The question is which biaxial strain in the (111) plane gives Cr4InAgSe8 (F-43m) a density of 5.90 g/cm³, to within 0.01 g/cm³. I answered it with PBEsol calculations in the unnamed code. Runs are only available at -2.25, -1.5, -0.75 and 0 %.

Starting at −1.5 %: 5.95 g/cm³.
Since stretching a crystal usually lowers its density and the value so far is too high, 0 % is the next setting to try. It gives 5.86 g/cm³.
A linear estimate from the last two runs points to about −0.67 %, so I ran the nearest setting, −0.75 %: 5.91 g/cm³.
Close enough to 5.90 g/cm³, so that ends the search after three runs.